Screening crystals with the rock-salt structure for a given maximum zone-centre phonon frequency without LO shift

Question: which of 8 crystals with the rock-salt structure reaches a maximum zone-centre phonon frequency without LO shift of 161.3 cm⁻¹, within 10.0 cm⁻¹? I compute candidates one by one using MACE-MPA-0 in MACE. For guidance, here is the mean atomic mass of each candidate, known beforehand.

| candidate | mean atomic mass (u) |
|---|---|
| TiC | 29.94 |
| BaSe | 108.15 |
| YN | 51.46 |
| NbC | 52.46 |
| CaSe | 59.52 |
| SrSe | 83.30 |
| MgSe | 51.64 |
| KF | 29.05 |

Guide for the choice: in earlier results for crystals with the rock-salt structure, crystals with a higher mean atomic mass have mostly had a lower maximum zone-centre phonon frequency without LO shift.

My first run is for NbC. The maximum zone-centre phonon frequency without LO shift is 429.4 cm⁻¹. Above the target, so the next candidate should have a higher mean atomic mass. BaSe, at 108.15 u, gives 105.6 cm⁻¹. Since the value falls short, I move to a lower mean atomic mass and choose SrSe (83.30 u). The result is 128.3 cm⁻¹. Too low. I pick CaSe, with a lower mean atomic mass of 59.52 u, and get 157.1 cm⁻¹. That puts it within the tolerance of the target, so this is the crystal sought, found after four runs.